The aim is to find the biaxial strain in the (001) plane at which the mean nearest-neighbour distance of Cr3Ge (Pm-3n) equals 2.2961 Å to within 0.0020 Å. Calculations were performed with PET-OMAD-S in UPET 0.3.1. Within this data set, the setting takes the values -2, -1, 0, +1 and +2 % only.

A first run was made at 0 %. It gives 2.3305 Å. Because stretching a crystal usually moves its atoms apart and the present value is too high, setting -2 % was taken next. It gave 2.2956 Å. With this result inside the tolerance, the search is complete. It required two runs.